Calculations with r2SCAN in the unnamed code are used to determine the strain along [010] under uniaxial stress at which the density of MoB (Cmcm) equals 8.55 g/cm³, within 0.01 g/cm³. It is assumed that runs are possible at -1.6, -0.8, 0, +0.8 and +1.6 % and at no other settings.

First, the calculation is carried out at 0 %. The result is 8.61 g/cm³. The next setting is fixed by the observation that stretching a crystal usually lowers its density. As the present value is too high, the run is made at +1.6 %. It gives 8.55 g/cm³. Since this lies within the tolerance, no further run is needed.